Determination of the strain along [001] under uniaxial stress that gave Sr2TiCoO6 (P4/mmm) the wanted volume per atom

For Sr2TiCoO6 (P4/mmm), the strain along [001] under uniaxial stress was sought at which the volume per atom equalled 11.304 Å³ to within 0.010 Å³. All runs used PBEsol in VASP. Runs were restricted to 0, +1.5, +3 and +4.5 %.

The first run, at +1.5 %, gave 11.219 Å³. Because stretching a crystal usually gives it more volume, and because the value so far was too low, the search continued with +4.5 %. This run gave 11.388 Å³.

The last two runs, joined by a straight line, indicated about +3.0 %. At +3 %, the closest available, the result was 11.302 Å³. The tolerance was met, and the search ended here.